# Which of the crystals of space group R-3m has the wanted minimum direct gap

The task is to find which of 9 crystals of space group R-3m has a minimum direct gap of 1.96 eV, within 0.10 eV. The minimum direct gap is calculated for one candidate at a time, with r2SCAN+D3(BJ) in VASP. All structures had been relaxed with PBE before the properties were calculated with a different method.

For each candidate, the mean atomic mass is known in advance, as the following table shows.

| candidate | mean atomic mass (u) |
|---|---|
| Li4BrCl3 | 26.75 |
| Ga3AlN4 | 36.52 |
| CsAuF2 | 91.97 |
| CuAg3Br2Cl2 | 77.23 |
| InCuO2 | 52.59 |
| AlCuO2 | 30.63 |
| CsCuF2 | 58.61 |
| CsAgF2 | 69.69 |
| Li4AgCl5 | 31.29 |

Since earlier results for crystals of space group R-3m show that a higher mean atomic mass mostly comes with a smaller minimum direct gap, we choose the next candidate with this in mind.

Beginning with AlCuO2, we find a minimum direct gap of 2.93 eV. That is too high, so the next candidate should have a higher mean atomic mass: Ga3AlN4, with 36.52 u, which gives 1.99 eV. This crystal satisfies the target of 1.96 eV, which ends the search.